# Searching over the biaxial strain in the (100) plane for a target band gap in Si2GeN4 (Pm)

The task is to find the biaxial strain in the (100) plane at which Si2GeN4 (Pm) has a band gap of 3.48 eV, allowing a deviation of 0.01 eV. To do so, we perform calculations with PBEsol in VASP 6.6.1. All structures had been relaxed beforehand, using PBE. The available settings are limited to -2.4, -1.6, -0.8 and 0 %, and the answer must be sought among these.

We begin at 0 % and obtain 3.31 eV. With the first run at an end of the range and its result too low, the remaining candidates lie on one side. -0.8 % is run next and gives 3.42 eV. A linear estimate from the last two runs places the target near -1.24 %. The closest setting we can use is -1.6 %, and there the result is 3.48 eV. With this result the target is met within the tolerance. In total the search required three runs.